Adjustment of thickness of a film with (001) faces to obtain a given mean nearest-neighbour distance in SiO2 (P4_12_12)

The aim is to find the thickness of a film with (001) faces for which SiO2 (P4_12_12) has a mean nearest-neighbour distance of 1.5899 Å, to within 0.0010 Å. Calculations with LDA, carried out in VASP 6.6.1, serve this purpose. Only the settings 5.2, 6.9, 8.6 and 10.3 Å are accessible to calculation.

The first run, at 5.2 Å, gives 1.5661 Å. Because the initial run employed an extreme setting and its result fell short of the target, the search can continue in one direction only. The setting 6.9 Å is taken next and yields 1.5785 Å.

The last run approached the target but did not reach it. Continuing in the same direction, a calculation at 8.6 Å returns 1.5856 Å. Since the previous change was in the right direction but too small, the setting is advanced to 10.3 Å, where the result is 1.5898 Å. The target is thereby reached within the tolerance, and the search closes after four runs.